The density of crystals that contain carbon and a search for a target value

We have 13 crystals that contain carbon to choose from. We want one with a density of 6.93 g/cm³, give or take 0.30 g/cm³. Each candidate is calculated in turn with r2SCAN in the unnamed plane-wave code. The mean atomic mass is already known for every candidate. Here it is:

| candidate | mean atomic mass (u) |
|---|---|
| Si3CO8 (C2) | 19 |
| ZrMoC (I4_1md) | 66 |
| V3MoC2 (P-3m1) | 45 |
| TiWSiC (Pmm2) | 68 |
| Ta2C (R-3m) | 125 |
| Ge2SnC3 (Imm2) | 50 |
| Ru4C (Pm-3m) | 83 |
| MoC (NiAs type) | 54 |
| TiAlWC (P-6m2) | 68 |
| SiSn2C5 (R3m) | 41 |
| TiZnTeC (R3m) | 63 |
| V2SnC (P6_3/mmc) | 58 |
| VMoSi2C4 (P3m1) | 31 |

Among crystals that contain carbon, a higher mean atomic mass mostly goes with a higher density, according to earlier results. That helps us pick the next candidate.

The first candidate is MoC. Its density comes out as 8.58 g/cm³. This is too high, so we go to a crystal with a lower mean atomic mass. That is SiSn2C5, with 41 u. Its result is 5.44 g/cm³. The linear estimate from the last two results is a mean atomic mass of about 47 u. V3MoC2, at 45 u, is the nearest one left. Its result is 6.74 g/cm³. It meets the target within the tolerance. We have found our crystal.